For YNbO4 (P2_1), runs with PBEsol in Quantum ESPRESSO 7.5 search for the pressure that brings the mean nearest-neighbour distance to 2.0196 Å, within 0.0006 Å. Sampling is restricted to 0, 1.5, 3 and 6 GPa, with nothing in between.

First run: 0 GPa, giving 2.0161 Å. With the first run at a limit of the range and its value too low, the remaining choices all lie on one side. The run at 3 GPa yields 2.0193 Å. The target of 2.0196 Å is met within the tolerance, and the search is complete after two runs.